**Searching crystals that contain indium for a target minimum direct gap**

We look for a crystal among 15 crystals that contain indium with a minimum direct gap of 0.281 eV. A result within 0.070 eV counts. Each candidate is calculated on its own with PBE in the unnamed plane-wave code.

The following table gives the volume per atom of every candidate, taken from earlier calculations.

| candidate | structure | volume per atom (Å³) |
|---|---|---|
| In2S3 | R-3c | 22.931 |
| AlInHgSe2S2 | C2 | 26.722 |
| Sc2AlGaInN5 | Cm | 10.992 |
| Sr2YInTe5 | Cmc2_1 | 34.902 |
| InP | zinc blende | 26.452 |
| AlGa2InS6 | Cm | 22.357 |
| InCuO2 | Pna2_1 | 17.866 |
| GaInSiGeO7 | P1 | 11.912 |
| Al3InN4 | Pm | 11.872 |
| AlGaIn2O6 | P-6m2 | 11.610 |
| LuInO3 | R-3c | 14.301 |
| Sc2InN3 | P-3m1 | 11.993 |
| Y2ScInN4 | R-3m | 13.482 |
| InSbTeS2 | Imm2 | 34.468 |
| In2CdO4 | spinel | 14.438 |

The choice was guided by earlier results for crystals that contain indium. In that group, those with a larger volume per atom mostly have a smaller minimum direct gap.

For InCuO2, the first candidate, we get 0.537 eV.

Since the result is too high, we look for a larger volume per atom. In2S3 has 22.931 Å³. Its result is 0.457 eV.

A straight line through the last two results puts the target at a volume per atom of about 34.074 Å³. Of the crystals left, InSbTeS2 comes closest, at 34.468 Å³. It gives 0.284 eV.

This is within the tolerance of the target. So this is the crystal we were looking for.